## Screening of crystals that contain antimony for a wanted formation energy

Calculations with PBE in Quantum ESPRESSO 7.5 are made for one candidate at a time, to find which of 9 crystals that contain antimony has a formation energy of 0.047 eV/atom within 0.010 eV/atom.

Known values of the mean atomic mass are given for all candidates in the following table.

```
candidate          mean atomic mass (u)
SnSb (I-4m2)                      120.2
Mn2CdSb (P-6m2)                    86.0
InAu2SnSb2 (R3m)                  145.2
Al2Ga3Sb3AsP (Cm)                  73.4
AlGa4Sb3As2 (R3m)                  82.1
Ga3In2Sb4P (R3m)                   95.7
In4SbAs2N (Pm)                     93.1
TaMoSb2O8 (I-4)                    54.0
Ga6In2SbAsP6 (Cm)                  64.4
```

It is known from earlier results for crystals that contain antimony that the formation energy is mostly higher when the mean atomic mass is higher. The search is directed accordingly. As the first candidate, AlGa4Sb3As2 is calculated, and its formation energy comes out as -0.214 eV/atom. The value lies below the target. The next candidate, In4SbAs2N, has a higher mean atomic mass (93.1 u) and yields 0.011 eV/atom. From a linear estimate through the last two results, the target corresponds to a mean atomic mass of about 94.9 u. The closest remaining candidate is Ga3In2Sb4P, with 95.7 u, which yields -0.111 eV/atom. Contrary to the rule of thumb, Ga3In2Sb4P gives a value further from the target, which shows that the mean atomic mass is not the only factor. The search goes on. As the value is too low, SnSb is calculated next, its mean atomic mass being higher at 120.2 u. The result is 0.040 eV/atom. This crystal is therefore the one sought, and the search is ended.